**Finding the biaxial strain in the (11-20) plane that gives AlInO3 (R3c) a chosen band gap**

We ask at which biaxial strain in the (11-20) plane the band gap of AlInO3 (R3c) reaches 2.347 eV, within 0.020 eV, and answer with PBEsol calculations in GPAW. Here the calculation accepts only a few settings, namely 0, +1.5, +3 and +4.5 %.

Our first setting is +4.5 %. It gives 2.108 eV.

Our first choice is the setting at one end of the range, and the result is too low. Only one side is left to search. We continue with +3 %, which gives 2.237 eV.

If we draw a straight line through the last two results, it hits the target near +1.7 %. At +1.5 %, the nearest setting, we obtain 2.352 eV.

With this value inside the tolerance, the search is complete after three runs.

For reference, the table sets out all the runs so far, from first to last.

| strain (%) | band gap (eV) |
|---|---|
| 4.5 | 2.108 |
| 3 | 2.237 |
| 1.5 | 2.352 |